For Si2SnCO8 (C2), the question is which pressure yields a minimum direct gap of 2.933 eV within 0.003 eV. Calculations with PBE, carried out in VASP 6.6.1, provide the answer. It should be kept in mind that the calculations were restricted to 0, 2, 4 and 6 GPa.

At 0 GPa, the initial run returns 2.925 eV.

A value that is too low at the very end of the range leaves only one direction open. The search accordingly moves to 2 GPa, where the result is 2.939 eV. Between the adjacent settings 0 GPa and 2 GPa, the results enclose the target of 2.933 eV, but each lies outside the tolerance, so no setting qualifies. The closest result, 2.939 eV, comes from 2 GPa. A linear estimate puts the crossing at about 1.1 GPa.